### Matching a specified mean nearest-neighbour distance among crystals that contain nitrogen

Using MACE 0.3.16 and MACE-MPA-0, the mean nearest-neighbour distance is calculated for candidates from a set of 9 crystals that contain nitrogen, one at a time, until a value within 0.0200 Å of 2.2624 Å is found.

Known values of mean atomic mass for all candidates:

```json
[
  {"candidate": "LuMgNO", "structure": "P4/mmm", "mean atomic mass (u)": 57.3},
  {"candidate": "Nb4CN3", "structure": "Cmmm", "mean atomic mass (u)": 53.2},
  {"candidate": "AlB4PN4", "structure": "R3m", "mean atomic mass (u)": 15.7},
  {"candidate": "WN", "structure": "NiAs type", "mean atomic mass (u)": 98.9},
  {"candidate": "AlGa2N3", "structure": "P6_3mc", "mean atomic mass (u)": 34.7},
  {"candidate": "Ge4SN4O", "structure": "Cm", "mean atomic mass (u)": 39.5},
  {"candidate": "ZrHfGe2N4", "structure": "Pmm2", "mean atomic mass (u)": 58.9},
  {"candidate": "In2AsN", "structure": "Pmn2_1", "mean atomic mass (u)": 79.6},
  {"candidate": "HfVN2", "structure": "P4/mmm", "mean atomic mass (u)": 64.4}
]
```

Earlier results for crystals that contain nitrogen show that those with a higher mean atomic mass mostly have a larger mean nearest-neighbour distance. This guides the choice of candidates.

The search begins with Nb4CN3, which gives 2.1957 Å. Since the value falls short of the target, the search moves to a higher mean atomic mass. ZrHfGe2N4, at 58.9 u, gives 2.2525 Å. This crystal is the one sought, and the search ends.